In this example, runs with PBE+D3(BJ) in GPAW are made at different settings of pressure until the lattice parameter c of MgZnO2 (P3m1) lies within 0.030 Å of 5.005 Å. For this question, the available settings are 0, 4, 8 and 16 GPa only.

We begin at 0 GPa, which yields 5.154 Å. Result so far: too high. Physical basis for the next step: pressure usually shortens the lattice parameters. Next setting: 4 GPa, giving 5.085 Å. From a linear estimate based on the last two runs, the target should be reached at roughly 8.6 GPa. The nearest available setting is 8 GPa, so the next run is made there. It gives 5.013 Å. The target is reached within the tolerance after three runs, and the search ends here.